Aim of this experiment: find the biaxial strain in the (10-10) plane that brings the mean nearest-neighbour distance of ZnTe (P6_422) to 2.6723 Å (tolerance 0.0020 Å). Method: PBEsol, as implemented in SIESTA. No settings other than -3, -2, -1 and 0 % can be used for a run.

The first run, at -3 %, gives 2.6460 Å. Known from physics: stretching a crystal usually moves its atoms apart. With the current value too low, the search moves to -1 % and obtains 2.6725 Å. Since this value is within the tolerance, we stop here, after two runs.